This section searches 11 crystals that contain zinc for one with a minimum direct gap of 0.804 eV to within 0.100 eV, calculating the minimum direct gap of each candidate in turn with G0W0@PBEsol in VASP. All structures had been relaxed with PBEsol before these calculations.

The mean atomic mass of each candidate is already known:

```
candidate              mean atomic mass (u)
MgZnCdSe3 (P3m1)                         73
CaZnO2 (P3m1)                            34
ZnSiN2 (R-3m)                            30
LiZnAs (half-Heusler)                    49
ZnBeCdSe3 (P3m1)                         71
Zn3CdTeS3 (P3m1)                         67
MgZnSe2 (P3m1)                           62
MgZnO2 (Pmm2)                            30
Zn2CdTe2Se (P3m1)                        96
ZnBeS2 (P-4m2)                           35
MgZn2Te3 (P3m1)                          90
```

Among crystals that contain zinc, a higher mean atomic mass mostly goes with a smaller minimum direct gap, according to earlier results. The choice of the next candidate follows this trend.

Run 1: CaZnO2, minimum direct gap 3.080 eV. This is too high, so a crystal with a higher mean atomic mass is next: MgZnCdSe3, with a mean atomic mass of 73 u. It gives 1.846 eV. Above target, so the next choice is Zn2CdTe2Se, with a higher mean atomic mass of 96 u. It yields 0.790 eV. This is within the tolerance of the target, so this crystal is the one sought.